# Share of S replaced by Se needed for the target band gap of ZnS (wurtzite)

At which share of S replaced by Se does the band gap of ZnS (wurtzite) come to 4.03 eV, within 0.06 eV? We answer this with DD-r2SCANH calculations in the unnamed code. Before these calculations, all structures had been relaxed with r2SCAN. At present, runs can be done only at 0, 16.7, 50, 83.3 and 100 %.

We start at 100 % and obtain 2.89 eV. Since the first run, at an extreme setting, came out too low, settings on only one side are left. Next: 83.3 %, giving 3.04 eV. The last step moved toward the target without reaching it. At 50 %, further on, the result is 3.39 eV. Still short of the target after a step in the right direction. The next run, at 16.7 %, gives 3.79 eV. Right direction, too short a step. We continue to 0 % and get 4.03 eV. The target, 4.03 eV, is met within tolerance. Search complete.

The runs described above are collected below in the order they were carried out.

| share replaced (%) | band gap (eV) |
|---|---|
| 100 | 2.89 |
| 83.3 | 3.04 |
| 50 | 3.39 |
| 16.7 | 3.79 |
| 0 | 4.03 |